### Solving for the biaxial strain in the (0001) plane at which SiGe (P3m1) reaches a target mean nearest-neighbour distance

We seek the biaxial strain in the (0001) plane at which SiGe (P3m1) has a mean nearest-neighbour distance of 2.385 Å, within 0.001 Å. The calculations use LDA in Quantum ESPRESSO 7.5. We can run the calculation at 0, +1.2, +2.4 and +3.6 %, and at no other setting.

We start at 0 %. The result is 2.372 Å. The value so far is too low. We know that stretching a crystal usually moves its atoms apart. The next setting is therefore +1.2 %. It gives 2.381 Å. This moved toward the target but did not reach it. The next setting is +2.4 %, beyond the last. It yields 2.385 Å. The result is close enough to 2.385 Å. No further run is needed.